Screening crystals of space group P3m1 by minimum direct gap

Among 15 crystals of space group P3m1, we look for one with a minimum direct gap of 0.826 eV, within 0.100 eV. We calculate candidates one by one with r2SCAN in VASP 6.6.1. The calculations start from crystal structures that PBEsol has already relaxed. The table lists the mean atomic mass of each candidate, which we already know.

| candidate | mean atomic mass (u) |
|---|---|
| CdPb2SeS2 | 111.65 |
| Zn3Te2S | 80.57 |
| KAgB2H8 | 14.72 |
| Cd3TeSe2 | 103.80 |
| CdHgSeS | 106.01 |
| ZnSiN2 | 30.37 |
| LaLuO3 | 72.38 |
| Cd2PbSeS2 | 95.85 |
| AlGa2Sb2As | 80.81 |
| AlGaInAs3 | 72.72 |
| YScN2 | 40.47 |
| Y3AlN4 | 43.72 |
| HgPbSeS | 129.71 |
| ZrHfGeO6 | 48.70 |
| YAlInN3 | 45.45 |

Earlier results on crystals of space group P3m1 point to a trend: where the mean atomic mass is higher, the minimum direct gap is mostly smaller. This trend guides the choice.

We begin the search with YAlInN3 and obtain 2.463 eV.

That is too high, so we turn to a crystal with a higher mean atomic mass: AlGa2Sb2As, with 80.81 u. It gives 0.635 eV.

The last two results, on a straight line, place the target at a mean atomic mass near 77.12 u. Zn3Te2S lies closest with 80.57 u and gives 0.895 eV.

So this is the crystal we want. The search takes three runs in total.